Here the question was which of 15 crystals that contain hafnium reaches a band gap of 0.492 eV, to within 0.070 eV. The candidates were done one after another with LAK in VASP 6.6.1. The crystal structures themselves had been relaxed beforehand with a different method, PBE+D3(BJ). For each candidate, the mean atomic mass is already known, as listed below.

```
candidate,mean atomic mass (u)
Hf3PtSe5S3 (P3m1),102
ZrHfSeS3 (Cm),74
HfSe2 (fluorite),112
ZrHfBr8 (P2),91
HfPtS4 (P2/m),84
ZrHfTa2Te8 (P2/m),138
HfS3 (P2_1/m),69
Hf2SnSe3S3 (Cm),90
ZrHfV2Te8 (P2/m),116
ZrHf2S6 (R-3),71
HfSnSe4 (P-3m1),102
Hf4SeS7 (P3m1),85
HfPtSe2S2 (P-3m1),99
ZrHf3Se5S3 (P3m1),93
Hf3TiSe5S3 (P3m1),90
```

Earlier results for crystals that contain hafnium show that those with a higher mean atomic mass mostly have a smaller band gap. That gives a sensible way to choose which candidate to try. The search begins with ZrHfBr8. Its band gap is 3.214 eV. This is more than the target, which points toward a higher mean atomic mass. ZrHfTa2Te8, with 138 u, gives 0.000 eV. Too low, so the next choice is a crystal whose mean atomic mass is lower. That is ZrHfV2Te8, at 116 u, and it comes out at 0.000 eV. This is less than the target, which points toward a lower mean atomic mass. Hf3PtSe5S3, with 102 u, gives 0.508 eV. This is close enough to the target of 0.492 eV, so the search ends here, after four runs.